The study searches 13 crystals of space group Cm for one with a mean nearest-neighbour distance of 2.69 Å, within 0.04 Å. We compute the mean nearest-neighbour distance for one candidate after another, using PET-OMAD-S in UPET 0.3.1.

The table lists the mean atomic mass of each candidate, which is already known.

| candidate | mean atomic mass (u) |
|---|---|
| Al4GaSbP4 | 42.33 |
| Al2B3AsN4 | 21.73 |
| AlGaIn2O6 | 42.23 |
| In2AsN | 79.64 |
| AlInAs2 | 72.91 |
| Al3Ga3InSb7 | 89.80 |
| Mg6Sb3As | 58.60 |
| ZrSiGeN4 | 35.42 |
| Mg4TeS3 | 40.12 |
| Al3Ga2Sb2As3 | 68.87 |
| SiSnC | 52.94 |
| HfSiGeN4 | 47.89 |
| YScB4N6 | 21.76 |

Earlier results for crystals of space group Cm show that those with a higher mean atomic mass mostly have a larger mean nearest-neighbour distance. This guides the choice of candidates.

The search starts with ZrSiGeN4 and yields 1.85 Å.

The value falls short, so we move to In2AsN, with a higher mean atomic mass of 79.64 u. It returns 2.28 Å.

Since the value lies below the target, we choose a higher mean atomic mass and calculate Al3Ga3InSb7 (89.80 u), which gives 2.66 Å.

This crystal meets 2.69 Å, and the search concludes.